The aim is to determine the strain along a shortest lattice vector under uniaxial stress for which ZrHfSn4S12 (single layer) attains a band gap of 1.76 eV, within a tolerance of 0.01 eV. The calculations are carried out in VASP with LAK. The structural parameters on which these values rest were obtained in an earlier relaxation with PBE. Calculations are available only at the following settings: 0, +1, +2 and +4 %.

The first run, at 0 %, gives 1.62 eV. At the extreme setting used first, the value was too low. This leaves only the settings on one side to be tried. The run at +2 % gives 1.76 eV. With this result inside the tolerance, the search is complete after two runs.